How the strain along [001] under uniaxial stress controls the transverse strain of WO3 (ReO3 type)

Using WC in SIESTA, we look for the strain along [001] under uniaxial stress that brings the transverse strain of WO3 (ReO3 type) to -0.10 %, within 0.01 %. We're limited here, because the only settings available for a run are -1.6, -0.8, +0.8 and +1.6 %.

Our opening run at +0.8 % yields -0.05 %. The value so far is too high, and since a crystal that is stretched in one direction usually shrinks across it, the next setting to try is +1.6 %, which gives -0.10 %. So we have hit the target of -0.10 % within the tolerance, and it took two runs in total.